**Selecting from crystals of space group I4/m that contain tungsten by their elastic constant C12**

The aim is to find, among 8 crystals of space group I4/m that contain tungsten, a crystal whose elastic constant C12 is 169.13 GPa within 2.00 GPa. We calculate one candidate after another, using PBEsol in the unnamed code. From earlier calculations, the mean nearest-neighbour distance of each candidate is already known, and the table below lists these values.

```
candidate	mean nearest-neighbour distance (Å)
Cu4W	2.4940
Pt4W	2.7289
Au4W	2.8139
Ba2CaWO6	2.1271
Ru4W	2.6479
Co4W	2.4506
Pd4W	2.7000
Ni4W	2.5036
```

For crystals of space group I4/m that contain tungsten, earlier results suggest that the elastic constant C12 is mostly higher where the mean nearest-neighbour distance is larger. We let this guide the search.

Starting with Pd4W, we get 175.24 GPa. To bring the result down, we choose Ni4W, whose mean nearest-neighbour distance is smaller at 2.5036 Å. The calculation gives 195.30 GPa. With Ni4W, the result went away from the target, contrary to the rule of thumb. Clearly the mean nearest-neighbour distance is not the whole story, but we continue. To bring the result down, we choose Co4W, whose mean nearest-neighbour distance is smaller at 2.4506 Å. The calculation gives 169.65 GPa. With this result inside the tolerance, the search has found its crystal after three runs.